The question considered here is at which biaxial strain in the (0001) plane the density of Al2GaInO6 (R3) reaches 5.971 g/cm³, to within 0.010 g/cm³. It is answered by calculations with LDA in Quantum ESPRESSO. Only the settings -3.6, -2.4, -1.2 and 0 % are accessible to calculation.

A first calculation at 0 % yields 5.883 g/cm³. The value obtained so far is too low. Since stretching a crystal usually lowers its density, the next run is made at -2.4 %, which gives 6.069 g/cm³. Drawing a straight line through the two most recent results, one expects the target at roughly -1.1 %. At -1.2 %, the nearest setting to this, the value is 5.975 g/cm³. The result is thus close enough to the target, and the search is complete after three runs.